A search of crystals of space group P-43m for a target longitudinal speed of sound

The task is to find, among 11 crystals of space group P-43m, a crystal whose longitudinal speed of sound is 7.544 km/s, allowing a deviation of 0.200 km/s. We calculate the candidates one after another with PET-MAD-S 1.6 in UPET 0.3.1. Before we begin, it is helpful to see the mean nearest-neighbour distance of each candidate. The values in the table come from earlier calculations.

| candidate | mean nearest-neighbour distance (Å) |
|---|---|
| Ga4SbP3 | 2.42 |
| Al4SbP3 | 2.43 |
| Cd4SeS3 | 2.56 |
| Ga4As3P | 2.41 |
| Ga4Sb3P | 2.51 |
| TaNbTl6Se8 | 2.72 |
| Mg4HfN4 | 2.09 |
| Cu4IBr3 | 2.48 |
| Hg4Se3S | 2.62 |
| Si7Ge | 2.36 |
| In4SbP3 | 2.61 |

Within crystals of space group P-43m, earlier results show that the longitudinal speed of sound is mostly lower when the mean nearest-neighbour distance is larger. This observation guides the choice that follows.

For the first run we choose Cd4SeS3, and obtain 3.940 km/s.

We are below the target, so we look for a smaller mean nearest-neighbour distance. The choice falls on Si7Ge, with 2.36 Å, which gives 7.581 km/s.

This crystal meets the target within the tolerance, which concludes the search.